There are 12 crystals that contain fluorine to choose from, and the one wanted has a longitudinal speed of sound of 2.844 km/s, to within 0.100 km/s. Its longitudinal speed of sound is found by calculations with PBEsol in Quantum ESPRESSO, done for one candidate after another.

The table below lists the volume per atom of each candidate, taken from earlier calculations.

```
candidate         structure  volume per atom (Å³)
BaSrF4               P4/mmm                17.685
Rb2BrF               P4/mmm                33.269
KCaF3      cubic perovskite                17.071
SrCdF4                 R-3m                14.448
RbMnF3     cubic perovskite                14.889
BaF2               fluorite                19.411
Mg4H5F3                Imm2                10.491
MgCoF4                 Cmmm                11.213
Cs3RbF4               Pm-3m                25.351
Ag2SiF6               Fm-3m                12.437
CaF2               fluorite                13.256
NaHF2                  R-3m                12.103
```

Among crystals that contain fluorine, the longitudinal speed of sound has mostly been found to decrease as the volume per atom becomes larger in earlier results, so this helped decide which candidate to try next. The first calculation is for Mg4H5F3 and gives 7.391 km/s. This is too high, so the next candidate has a larger volume per atom: Rb2BrF, with 33.269 Å³. It gives 2.909 km/s. This is within the tolerance of the target, so this crystal is the one that was looked for.